## Finding the share of Sn replaced by Pb that gives FeSn2 (I4/mcm) the wanted lattice parameter a

At what share of Sn replaced by Pb does the lattice parameter a of FeSn2 (I4/mcm) come to 6.89 Å (within 0.02 Å)? To find out, we ran r2SCAN calculations in VASP 6.6.1. Runs can only be done at the following settings: 0, 25, 50, 75 and 100 %.

Our first run is at 100 %, with a result of 7.07 Å. The first run already used the setting at one end of the range, and the result came out too high. That leaves only the settings on one side, so the next run uses 75 %, which gives 6.99 Å. From a straight line through the last two points, the target should be at roughly 44 %. At 50 %, the nearest setting, we get 6.89 Å. This is close enough to the target of 6.89 Å, which ends the search after three runs.